# Following the mean nearest-neighbour distance of AlGaBi2 (P-4m2) as the share of Bi replaced by As changes, up to the target value

Using PBEsol in GPAW, we look for the share of Bi replaced by As that brings the mean nearest-neighbour distance of AlGaBi2 (P-4m2) to 2.5821 Å, within 0.0100 Å. What we have to work with is a fixed set of settings, namely 0, 25, 50, 75 and 100 %.

Our opening run at 50 % yields 2.5414 Å. That's below the target. Since one run can't tell us the direction, we add a run at 100 %, which gives 2.4609 Å. From the last two runs, a straight line suggests about 25 %. So 25 % is next, being the nearest we have, and it comes out at 2.5843 Å. So we have hit the target of 2.5821 Å within the tolerance, and it took three runs in total.